Which of 16 crystals that contain cobalt has a volume per atom of 14.24 Å³, within 0.10 Å³? We calculated the volume per atom with r2SCAN in the unnamed code, one candidate at a time. Below, the candidates are listed with their known mean atomic mass.

| candidate | mean atomic mass (u) |
|---|---|
| ZnCo2Si (P4/mmm) | 53 |
| Co3NiSi8 (C2/m) | 38 |
| CoCO3 (R-3c) | 24 |
| Co2Ni2Si7Sn (Fmm2) | 46 |
| Al8Co3Ni4Rh (P4/mmm) | 46 |
| Co4SiGe (P-6m2) | 56 |
| NbAl2Co (I-4m2) | 51 |
| CoPtSi2 (Pmc2_1) | 78 |
| Co3Ni4Cu3 (P3m1) | 60 |
| Ta2CoCu (P4/mmm) | 121 |
| CoAg2GeSe4 (Pmn2_1) | 83 |
| NbCoRu (Imma) | 84 |
| Mn3AlCo4 (Im-3m) | 53 |
| TaAlCoNi (P4mm) | 81 |
| CoPd (C2/m) | 83 |
| CoPtSiGe (Pmn2_1) | 89 |

Earlier results for crystals that contain cobalt show that those with a higher mean atomic mass mostly have a larger volume per atom. We used this to guide the choice.

We began with Co3Ni4Cu3, which gives 10.83 Å³. The value is too low. The next candidate, NbCoRu, has a higher mean atomic mass of 84 u and gives 13.92 Å³. To raise the result, we chose CoPtSiGe, whose mean atomic mass is higher (89 u). This gives 14.00 Å³. The result falls short of the target. Ta2CoCu, with its higher mean atomic mass of 121 u, gives 14.23 Å³. The result is within the tolerance, so the search ends with this crystal after four runs.